Here the goal is a strain normal to the plane of 1.38 % for GaIn4Sb2As3 (Cm), within 0.10 %, and the setting to vary is biaxial strain in the (010) plane. All runs use PET-OMAD-S+D3(BJ) in UPET. As for the grid, it covers -1.6, -0.8, +0.8 and +1.6 % and nothing in between, since no other settings could be run.

A first run at +0.8 % yields -0.65 %.

Here the physics helps: a crystal that is stretched in a plane usually gets thinner across it. With the current value too low, the search moves to -1.6 %, giving 1.43 %.

With that, the target is met within tolerance and no further runs are needed.

Between the runs, an interpolation puts exactly 1.38 % at roughly -1.542 %.